### A crystal with a set ionisation energy among films with (11-20) faces

Which of 9 films with (11-20) faces has an ionisation energy of 4.7 eV, within 0.1 eV? Ionisation energy is calculated one candidate at a time with WC in SIESTA. Structures were relaxed beforehand with PBEsol. Earlier calculations give the band gap of each candidate:

| candidate | crystal structure | film | band gap (eV) |
|---|---|---|---|
| Ga5SbAs4(11-20) | R3m | 6.1 Å | 0.17 |
| Y2ScAlO6(11-20) | P-6m2 | 3.5 Å | 3.79 |
| MgCdSeS(11-20) | R3m | 8.3 Å | 2.37 |
| GaInN2(11-20) | P3m1 | 5.0 Å | 0.66 |
| LiNbO3(11-20) | R3c | 7.7 Å | 2.80 |
| Si(11-20) | P6_3/mmc | 9.6 Å, H-capped | 1.27 |
| CaCd2As2(11-20) | P-3m1 | 8.7 Å | 0.57 |
| Al2TeC(11-20) | R3m | 7.3 Å | 0.75 |
| GeSn2Te2Se(11-20) | P3m1 | 4.3 Å | 0.88 |

Earlier results for films with (11-20) faces show that those with a larger band gap mostly have a higher ionisation energy. This guides the choice.

1. First candidate: Al2TeC(11-20), ionisation energy 4.5 eV.
2. The result is too low, so GeSn2Te2Se(11-20) follows, its band gap larger at 0.88 eV. Result 4.7 eV.

It is within tolerance, so this is the crystal sought.